PdPtTe2 (P-3m1): control of the mean nearest-neighbour distance by variation of the pressure

Runs at different values of the pressure were performed with SevenNet-0 in SevenNet in order to bring the mean nearest-neighbour distance of PdPtTe2 (P-3m1) to 2.790 Å, within 0.001 Å. Runs can be carried out at 0, 1, 2, 3 and 4 GPa and at no other settings.

The first calculation, at 0 GPa, gives 2.813 Å. The last value was found to be too high. This points to the side of 1 GPa, because pressure usually brings the atoms closer together, and a value of 2.805 Å was obtained with that setting.

Assuming a linear dependence between the last two points, the target would be reached at about 2.9 GPa. At 3 GPa, the nearest setting available, 2.790 Å is obtained. Since the deviation from 2.790 Å is within the tolerance, this setting was accepted and the search was terminated after three runs.